Let's find the biaxial strain in the (001) plane at which the maximum zone-centre phonon frequency without LO shift of NbVN2 (Pmm2) hits 608 cm⁻¹, within 1 cm⁻¹. We use the unnamed code with PBE for each run. Keep in mind that runs are possible only at -0.8, 0, +0.8 and +1.6 %, and at no other setting.

First we try 0 %. The result is 612 cm⁻¹. The result is too high, and we need a second point to know which way to move. At +1.6 % we get 603 cm⁻¹. A straight line through the two most recent points crosses the target at about +0.71 %. Running at the nearest setting, +0.8 %, gives 608 cm⁻¹. Close enough, so no further runs are needed.